Among 11 sheets that contain hafnium, we want one whose ionisation energy is 6.82 eV, within 0.04 eV. The ionisation energy is calculated for each candidate in turn, with HSE06 in VASP 6.6.1. Before these calculations, the structures were relaxed with a different method, PBE+D3(BJ). From earlier calculations, the candidates have the following values of band gap:

| candidate | form | band gap (eV) |
|---|---|---|
| HfSnSe2S2 | 2 layers | 0.18 |
| HfSe2 | single layer | 1.20 |
| HfTiN2Cl2 | 2 layers | 2.19 |
| ZrHfSe4 | 2 layers | 0.96 |
| HfSeS | single layer | 1.45 |
| Hf2SeS3 | 2 layers | 1.52 |
| Hf2TiSnS8 | single layer | 1.33 |
| Hf3TiS8 | single layer | 1.51 |
| LiHf2CuSe5 | 2 layers | 1.09 |
| ZrHf3Se8 | single layer | 1.15 |
| HfTiS4 | 3 layers | 0.98 |

The choice is guided by earlier results for sheets that contain hafnium, where a larger band gap usually came with a higher ionisation energy.

1. Our first run is on ZrHfSe4, which gives 5.94 eV.
2. Since the value is too low, we try Hf2SeS3, which has a larger band gap of 1.52 eV. Result: 6.47 eV.
3. Below target, so on to HfTiN2Cl2, where the band gap is larger (2.19 eV). It gives 6.99 eV.

Summary of where the search ended: after three runs, the results and the guiding rule point to a band gap between 1.52 eV and 2.19 eV. None of the candidates we have not yet tried sits in that window. For reference, the nearest value we found was 6.99 eV, for HfTiN2Cl2.